## Target surface energy among films that contain sulfur

The surface energy was to come to 0.180 J/m², within 0.020 J/m², for one of 11 films that contain sulfur. The candidates were calculated singly with CHGNet 0.3.0 in the chgnet package. Values of the mean nearest-neighbour distance from earlier calculations are given below for all candidates.

| candidate | crystal structure | film | mean nearest-neighbour distance (Å) |
|---|---|---|---|
| LaSO(110) | Cmce | 8.0 Å | 2.2062 |
| Ca2Zn2SeS3(11-20) | P3m1 | 6.3 Å | 2.4491 |
| Pd4S(100) | P-42_1c | 10.4 Å | 2.3225 |
| Mg6Te2SeS3(10-10) | P31m | 19.2 Å | 2.5087 |
| CdHgTeS(11-20) | P3m1 | 8.7 Å | 2.5966 |
| Cd6TeSe2S3(10-10) | P31m | 19.5 Å | 2.5896 |
| ZnS(10-10) | P6_3mc | 4.4 Å | 2.2188 |
| Ni2SeS(11-20) | P-6m2 | 5.4 Å | 2.2593 |
| CuInS2(110) | I-42d | 7.9 Å | 2.3100 |
| GaAuTeS(11-20) | R3m | 6.4 Å | 2.3996 |
| MgCd5SeS5(10-10) | P31m | 18.6 Å | 2.5266 |

Among films that contain sulfur, earlier results had shown that the surface energy was mostly lower where the mean nearest-neighbour distance was larger. The candidates were picked with this in mind.

For CdHgTeS(11-20), the first candidate, the surface energy came out as 0.057 J/m². Since the value fell short of the target, MgCd5SeS5(10-10), with its smaller mean nearest-neighbour distance of 2.5266 Å, was taken next, giving 0.197 J/m². That result was within the tolerance, and the search among the crystals ended with this one.